Biaxial strain in the (001) plane as a control on the minimum direct gap of Ga5InP6 (Cm)

Using PBE0@PBE in GPAW 26.7.0, we look for the biaxial strain in the (001) plane that brings the minimum direct gap of Ga5InP6 (Cm) to 2.171 eV, allowing a tolerance of 0.030 eV. Before these calculations, the crystal structures had been relaxed with PBE. No settings other than -1.5, 0, +1.5 and +3 % were considered in the runs.

The search opens with a run at +1.5 %, which gives 2.401 eV. The value lies above the target. Since one run alone cannot show the direction, we try -1.5 % next and obtain 2.676 eV. Fitting a straight line to the last two results gives an estimate of about +4.0 %. The nearest available choice is +3 %, where the calculation returns 2.151 eV. The value falls within the tolerance, and the search stops here, having used three runs.